Selection of a crystal with a target minimum direct gap from crystals of space group R3m that contain phosphorus

To find which of 10 crystals of space group R3m that contain phosphorus has a minimum direct gap of 0.88 eV within 0.09 eV, calculations with HSE06 in VASP were carried out candidate by candidate. Before the present calculations, all structures had been relaxed using PBEsol. For all candidates, the mean atomic mass is known in advance, as listed below.

```
candidate   mean atomic mass (u)
Ga3PO7                     32.01
Al2GaInP4                  45.30
CdSnSbP                    95.96
Ga2In2AsP3                 67.12
Ga4AsP3                    55.84
AlGa3P4                    45.01
Ga3In2As4P                 76.95
GaInAsP                    72.61
Al4InP5                    37.76
BiP                       119.98
```

In the search, use was made of the tendency, seen in earlier results for crystals of space group R3m that contain phosphorus, of a higher mean atomic mass to go mostly with a smaller minimum direct gap.

The first candidate is Al4InP5, whose minimum direct gap was calculated as 2.85 eV.

Too high a result led to the choice of a crystal with a higher mean atomic mass, namely Ga3In2As4P (76.95 u), which yielded 0.83 eV.

This crystal is thus the one that was looked for, and no further candidates were calculated.